# Adjusting number of layers to reach a target band gap in MoSeS (R3m)

Calculations at the PBE+D3(BJ) level in VASP are used here to find at which number of layers the band gap of MoSeS (R3m) equals 0.4 eV, within 0.1 eV. The available settings are 1, 2, 3 and 4 layers, and runs at settings in between are not possible.

The first run, at 4 layers, gives 0.0 eV. Too low at the extreme setting means the remaining settings are all on one side. The next run uses 2 layers and returns 0.9 eV. The target lies between the results at 2 layers and 4 layers, so the next run is at 3 layers, in between. It gives 0.4 eV. With this result inside the tolerance, no further runs are needed.